### Finding the biaxial strain in the (10-10) plane that gives Zr3N2 (R-3c) a wanted density

Using SevenNet-l3i5 in SevenNet, the density of Zr3N2 (R-3c) is calculated at several values of the biaxial strain in the (10-10) plane until it comes to 6.88 g/cm³, within 0.01 g/cm³. Only the following settings can be run: -1.5, -1, -0.5 and 0 %.

Run 1 is at 0 %. It gives 6.82 g/cm³. The value so far is too low. Since stretching a crystal usually lowers its density, the next setting should lie on the side that corrects this, so the next run uses -1 %. It gives 6.88 g/cm³. With this, the target 6.88 g/cm³ is met within the tolerance. The search is complete.